We wish to determine the strain along [001] under uniaxial stress that brings the density of B3BiO6 (C2) to 4.886 g/cm³, to within 0.005 g/cm³. The calculations are made in UPET 0.3.1 with PET-OMAD-S. It should be kept in mind that runs are possible at -2.4, -1.6, -0.8 and 0 % and at no other settings.

We begin at -0.8 % and obtain 4.848 g/cm³. The value so far is too low. We know that stretching a crystal usually lowers its density, so the next setting to try is -2.4 %. It gives 4.922 g/cm³. Assuming a straight line through the two most recent points, we expect the target at about -1.62 %. The run at -1.6 %, the nearest available setting, gives 4.884 g/cm³. The result meets the target of 4.886 g/cm³ within the tolerance, and no further runs are needed.